The question for In2O3 (P3_121) is this: at which biaxial strain in the (11-20) plane does its volume per atom come to 12.859 Å³, within 0.010 Å³? Calculations with MACE-MPA-0 in MACE will tell us. The only settings at which we can run the calculation are -1, -0.5, 0, +0.5 and +1 %.

Starting at 0 %, we obtain 12.722 Å³. We know that stretching a crystal usually gives it more volume. With the current value too low, this points us toward +1 %, and the run there gives 12.861 Å³. The result therefore lies close enough to the target of 12.859 Å³, and we stop after two runs. Between the runs, interpolation puts the point of exactly 12.859 Å³ near +0.986 %.